To find which of 10 films that contain indium reaches an ionisation energy of 5.03 eV to within 0.05 eV, candidates were calculated in turn using HSE06 as implemented in VASP. The underlying structures are those obtained from an earlier relaxation with r2SCAN.

Earlier calculations give the band gap for each candidate, as shown below.

| candidate | crystal structure | film | band gap (eV) |
|---|---|---|---|
| GaIn2Sb3(010) | Imm2 | 13.5 Å | 0.92 |
| AlIn2Sb3(100) | I-4m2 | 9.1 Å | 1.36 |
| Al2InSb3(100) | I-4m2 | 8.9 Å | 1.36 |
| InBiTe2(11-20) | R-3m | 9.0 Å | 0.56 |
| In3As2P(100) | Imm2 | 4.3 Å | 2.32 |
| GaIn4As5(11-20) | R3m | 8.5 Å | 1.53 |
| In2SbAs(11-20) | P3m1 | 4.4 Å | 2.19 |
| YSc2AlInN5(010) | Imm2 | 9.2 Å | 2.06 |
| ScIn2N3(100) | Cmc2_1 | 16.0 Å | 2.21 |
| In2AgAsSe2(100) | I-4m2 | 8.5 Å | 0.52 |

In earlier results for films that contain indium, the band gap and the ionisation energy mostly rise together, and this relation guided which candidate came next.

A calculation for InBiTe2(11-20), the first candidate, yields 4.31 eV. Since the value falls short of the target, the next candidate is GaIn4As5(11-20), whose band gap is larger at 1.53 eV. Its result is 5.31 eV. This is too high, so a crystal with a smaller band gap is taken next: AlIn2Sb3(100), with a band gap of 1.36 eV. It gives 5.03 eV. Its result meets the target of 5.03 eV within the tolerance, which identifies it as the crystal sought.